## Which of the titanium vacancies in crystals that contain nitrogen has the defect formation energy we are after?

In this example we search 16 titanium vacancies in crystals that contain nitrogen for one with a defect formation energy of 3.5 eV, within 0.1 eV. Each candidate's defect formation energy is calculated in turn with PBEsol in Quantum ESPRESSO 7.5.

The table below lists the maximum shift of a host atom of each candidate, taken from earlier calculations.

| candidate | crystal structure | defect | max. shift of a host atom (Å) |
|---|---|---|---|
| HfTi2CN2 | P-3m1 | Ti vacancy, cell of 23 atoms | 0.10 |
| Ti4CN3 | P4/mmm | Ti vacancy (next to 4 C and 2 N), cell of 31 atoms | 0.11 |
| HfTiVN3 | P3m1 | Ti vacancy, cell of 23 atoms | 0.18 |
| ZrTi2N3 | P-3m1 | Ti vacancy, cell of 23 atoms | 0.10 |
| Zr3TiN4 | Pm-3m | Ti vacancy, cell of 31 atoms | 0.14 |
| HfTi3N4 | R-3m | Ti vacancy (site 1 of 2), cell of 31 atoms | 0.08 |
| Ti3CN2 | P-3m1 | Ti vacancy (site 1 of 3), cell of 47 atoms | 0.07 |
| Ti3Zn3N | Fd-3m | Ti vacancy, cell of 27 atoms | 0.09 |
| Ti2AlN | P6_3/mmc | Ti vacancy, cell of 31 atoms | 0.08 |
| HfTiN2 | P4/mmm | Ti vacancy, +2% biaxial strain in the (001) plane, cell of 31 atoms | 0.14 |
| Ti4C3N | Pm-3m | Ti vacancy (next to 6 C), cell of 31 atoms | 0.04 |
| Ti5C2N3 | R-3m | Ti vacancy (site 2 of 3), cell of 39 atoms | 0.07 |
| Ti4NbN5 | C2/m | Ti vacancy (site 1 of 2), cell of 29 atoms | 0.12 |
| Zr2TiN3 | P2/m | Ti vacancy, cell of 23 atoms | 0.15 |
| Ti5CN4 | C2/m | Ti vacancy (next to 6 N), cell of 29 atoms | 0.11 |
| Zr2HfTiN4 | R3m | Ti vacancy, cell of 31 atoms | 0.10 |

In earlier results for titanium vacancies in crystals that contain nitrogen, the maximum shift of a host atom and the defect formation energy mostly move in opposite directions, with a larger maximum shift of a host atom going with a lower defect formation energy. This tells us which candidate to pick.

The first candidate is the Ti vacancy in HfTi3N4. Its defect formation energy comes out as 4.0 eV.

We are above the target, so we go to the Ti vacancy in Ti3Zn3N, whose maximum shift of a host atom is larger at 0.09 Å. This gives 3.5 eV.

This is close enough, so this crystal is our answer after two runs.